Setting the product of resistivity and mean free path of Ta (bcc) by adjusting the pressure

Problem: at which pressure does the product of resistivity and mean free path of Ta (bcc) reach 4.287 ×10⁻¹⁶ Ω m², within 0.005 ×10⁻¹⁶ Ω m²? I answer this with r2SCAN calculations in the unnamed plane-wave code. Runs are only possible at 0, 1.5, 3 and 4.5 GPa.

My first calculation is at 0 GPa, and the result is 4.322 ×10⁻¹⁶ Ω m².
Starting from the extreme setting gave a value that is too high, so I move inward to 3 GPa. The result is 4.255 ×10⁻¹⁶ Ω m².
I draw a straight line through the last two results. It meets the target near 1.6 GPa, so I run at 1.5 GPa, the closest setting, and get 4.288 ×10⁻¹⁶ Ω m².
With this I have met the target of 4.287 ×10⁻¹⁶ Ω m² after three runs.

Here is the full list of runs, kept in the order I ran them.

\begin{tabular}{lr}
\hline
pressure (GPa) & resistivity × mean free path (×10⁻¹⁶ Ω m²) \\
\hline
0 & 4.322 \\
3 & 4.255 \\
1.5 & 4.288 \\
\hline
\end{tabular}